Here's a search for the pressure at which Ga2In3As2P3 (R3m) has a lattice parameter c of 50.4604 Å (tolerance 0.0500 Å). All runs are PBE, done in CP2K. We can only run at 0, 1, 2, 3 and 4 GPa, which means the closest match among those is the best we can report.

The first setting tried is 2 GPa, which gives 50.7113 Å. As the value is too high and pressure usually shortens the lattice parameters, the search shifts to 3 GPa. That run gave 50.4813 Å. This one is inside the tolerance, which ends the search.